The question is which of 10 films with (11-20) faces has a surface energy of 0.70 J/m², within 0.05 J/m². It is answered by calculating the surface energy of the candidates one by one, with PET-OMat-S+D3(BJ) in UPET.

From earlier calculations, the mean nearest-neighbour distance is already available for every candidate. These values are shown below.

```
candidate          crystal structure   film  mean nearest-neighbour distance (Å)
AlGa2Sb3(11-20)                 P3m1  8.8 Å                               2.6606
ZnGeN2(11-20)                    R3m  9.5 Å                               1.8583
Al2Ga2InP5(11-20)                R3m  5.9 Å                               2.3611
In5SbP4(11-20)                   R3m  6.4 Å                               2.5795
Cd5Te4Se(11-20)                  R3m  9.1 Å                               2.7423
MgSiN2(11-20)                   P3m1  4.6 Å                               1.7713
MgZn2S3(11-20)                   R3m  3.8 Å                               2.2839
CdTe(11-20)                 wurtzite  9.3 Å                               2.7929
Zn3CdSe2S2(11-20)               P3m1  8.0 Å                               2.3706
Zr2Pt2SiGe(11-20)                R3m  8.7 Å                               2.5654
```

From earlier results it is known that, for films with (11-20) faces, the surface energy is mostly lower when the mean nearest-neighbour distance is larger. This rule, which is limited to films with (11-20) faces, is followed here.

To begin with, the surface energy of Al2Ga2InP5(11-20) is calculated. It is 1.03 J/m². A larger mean nearest-neighbour distance should bring the value down, so Zr2Pt2SiGe(11-20) is chosen, with 2.5654 Å. Its result is 2.32 J/m². With Zr2Pt2SiGe(11-20), the search has moved away from the target, contrary to the rule of thumb. Mean nearest-neighbour distance is thus only a rough guide, and further candidates are tried. A larger mean nearest-neighbour distance should bring the value down, so CdTe(11-20) is chosen, with 2.7929 Å. Its result is 0.32 J/m². From the last two results, a straight line suggests a mean nearest-neighbour distance of about 2.7497 Å. The candidate closest to this is Cd5Te4Se(11-20), with 2.7423 Å, and a value of 0.35 J/m² is found. The result lies below the target. For this reason In5SbP4(11-20) is taken next, as its mean nearest-neighbour distance is smaller (2.5795 Å). A value of 0.71 J/m² is obtained. This result lies within the tolerance, and the search among the crystals is stopped here after five runs.